You wanted to know at which biaxial strain in the (001) plane MnFeAs (P4/nmm) has a mean nearest-neighbour distance of 2.371 Å, to within 0.001 Å. I ran PBEsol in Quantum ESPRESSO 7.5 at several settings to find out. The setup allows runs at 0, +0.5, +1 and +1.5 %, but not at any other setting.

The first run, at 0 %, gave 2.366 Å.

With the current value too low, and given that stretching a crystal usually moves its atoms apart, the sensible next step was +0.5 %. It produced 2.368 Å.

Since the last step moved toward the target without reaching it, I continued to +1 % and got 2.371 Å.

This lands close enough to the target of 2.371 Å, and the search ended after three runs.